At which biaxial strain in the (100) plane does Si2Ge3Sn2C (Cm) have a mean nearest-neighbour distance of 2.293 Å, within 0.003 Å? To find out, we run PET-OMat-S calculations in UPET 0.3.1 at several settings. Calculations are available only at -1.5, 0, +1.5 and +3 %, so the answer has to be chosen from among these settings.

The first run, at 0 %, gives 2.287 Å.

We know that stretching a crystal usually moves its atoms apart. With the value so far too low, this tells us to continue with +3 %, and that run yields 2.314 Å.

Since the results at 0 % and +3 % bracket the target, we choose +1.5 %, which lies between them, and obtain 2.301 Å.

Although 2.293 Å falls between the results for the neighbouring settings 0 % and +1.5 %, neither of them comes within the tolerance, so the search ends without a match. Of the two, 0 % comes closest with 2.287 Å, and interpolating linearly between them puts the target near +0.6 %.